Matching a required net spin moment per atom among crystals that contain copper

Goal: a net spin moment per atom of 0.339 μB, within 0.030 μB, among 11 crystals that contain copper. Candidates are run singly with SCAN in VASP. Before the calculations, each structure was relaxed with PBEsol. The candidates and their densities of states near the Fermi level, from earlier calculations:

| candidate | DOS within 0.2 eV of the Fermi level (states/eV per atom) |
|---|---|
| BaYCrCuO5 (P4mm) | 0.23 |
| KMnCu3S4 (P-43m) | 0.58 |
| Co2NiCu (R3m) | 0.77 |
| Al2Co2CuPt (P-4m2) | 0.54 |
| Cr2CuS4 (C2/m) | 0.36 |
| CoCuRu (P3m1) | 0.79 |
| CoCu (CsCl type) | 0.84 |
| CoNiCu (I4mm) | 0.67 |
| AlCoCu2 (P4mm) | 0.46 |
| Co3Cu (P-3m1) | 0.56 |
| Sr2CuSbO6 (Fm-3m) | 0.18 |

For crystals that contain copper, earlier results link a higher density of states near the Fermi level to a larger net spin moment per atom in most cases. This trend guides which candidate comes next.

First run: Sr2CuSbO6, giving 0.198 μB. To raise the value, BaYCrCuO5 (density of states near the Fermi level 0.23 states/eV per atom, so higher) is tried: 0.323 μB. That meets the target within the tolerance. This crystal is the one sought, and the search ends here.